Here the question is which of 8 crystals that contain tantalum reaches a formation energy of -1.6250 eV/atom, give or take 0.0800 eV/atom. The formation energy is computed for one candidate at a time, with LDA in VASP. The table below gives the mean nearest-neighbour distance for each candidate, taken from earlier calculations.

\begin{tabular}{lrr}
\hline
candidate & structure & mean nearest-neighbour distance (Å) \\
\hline
LuTaSi2O8 & I-4m2 & 1.707 \\
TaNbN & P4/nmm & 2.191 \\
TaNb2W2 & I4/mmm & 2.755 \\
NaTaO2 & P6\_3/mmc & 2.168 \\
TaVS5 & Pm & 2.271 \\
ZrTaSi4 & F222 & 2.575 \\
Hf3TaC4 & Pm-3m & 2.267 \\
TiTa5Al2C4 & P3m1 & 2.259 \\
\hline
\end{tabular}

We can use a trend from earlier results for crystals that contain tantalum: those with a larger mean nearest-neighbour distance mostly show a higher formation energy. We start with TaNb2W2, which gives -0.0626 eV/atom. The value is too high. TaVS5, whose mean nearest-neighbour distance is smaller at 2.271 Å, comes next and gives -0.6603 eV/atom. Because the last result is too high, the next choice is NaTaO2, a crystal with a smaller mean nearest-neighbour distance (2.168 Å). It gives -2.6053 eV/atom. We next take TaNbN, whose mean nearest-neighbour distance of 2.191 Å is closest to the linear estimate of 2.220 Å from the last two results. It gives -0.9611 eV/atom. After four runs, we stop the search without having found the crystal we were looking for. The rule we followed, together with the values obtained so far, places the wanted mean nearest-neighbour distance between 2.168 Å and 2.191 Å. No candidate left on the list lies in that interval. The nearest value we obtained was -0.9611 eV/atom, for TaNbN.